# Looking through films that contain oxygen for the required electron affinity

My aim is a crystal among 10 films that contain oxygen with an electron affinity of 4.332 eV, give or take 0.200 eV. I run AM05 calculations in SIESTA for one candidate after another. The starting point was a set of structures relaxed earlier with PBEsol.

The table below gives the band gap of each candidate, as known from earlier calculations.

\begin{tabular}{lrrr}
\hline
candidate & crystal structure & film & band gap (eV) \\
\hline
BaCaZr2O6(100) & Imm2 & 5.8 Å & 3.951 \\
Ba2CaB2O6(100) & C2/m & 4.2 Å & 2.671 \\
BeO(10-10) & wurtzite & 7.0 Å & 6.120 \\
MgSnO2(010) & P2\_1/m & 7.0 Å & 1.695 \\
Ga2O3(0001) & R-3c & 4.5 Å & 2.497 \\
YTaO4(010) & P2/c & 10.8 Å & 4.074 \\
In2O3(0001) & R-3c & 9.7 Å & 1.523 \\
Ba2TaBiO6(010) & C2/m & 6.0 Å & 3.161 \\
SiGeAs2O(010) & Cc & 6.3 Å & 0.934 \\
NbMnO4(100) & I-4m2 & 3.9 Å & 0.925 \\
\hline
\end{tabular}

Earlier results for films that contain oxygen show that those with a larger band gap mostly have a smaller electron affinity, and I used this to guide my choice. First I calculated MgSnO2(010), and the electron affinity is 2.631 eV. The value is below the target. I therefore chose NbMnO4(100), with its smaller band gap of 0.925 eV, and got 5.210 eV. Drawing a straight line through the two latest results suggests a band gap of roughly 1.187 eV. The closest remaining crystal is SiGeAs2O(010), at 0.934 eV, which yields 4.050 eV. At this stage I have no further candidate to try. According to my results and the rule behind the search, the band gap of the wanted crystal should be between 0.925 eV and 0.934 eV, and none of the untried crystals lies there. The closest I reached was 4.050 eV, for SiGeAs2O(010).